# The pressure required for a given band gap of CdSe (wurtzite)

The aim is to establish the pressure for which the band gap of CdSe (wurtzite) lies within 0.01 eV of 1.24 eV. To this end, runs at several settings were made with r2SCAN in GPAW. Only the settings 0, 2, 4, 6 and 8 GPa are accessible to calculation.

The search begins at 0 GPa, where the value obtained is 1.09 eV. The search began at a setting at the edge of the range, where the value proved too low. This leaves settings on a single side, of which 2 GPa comes next. Its result is 1.17 eV. According to a straight line through the last two points, the target lies at about 3.8 GPa. Of the available settings, 4 GPa is nearest. It yields 1.24 eV. The deviation from the target is within the tolerance, and the search ends here.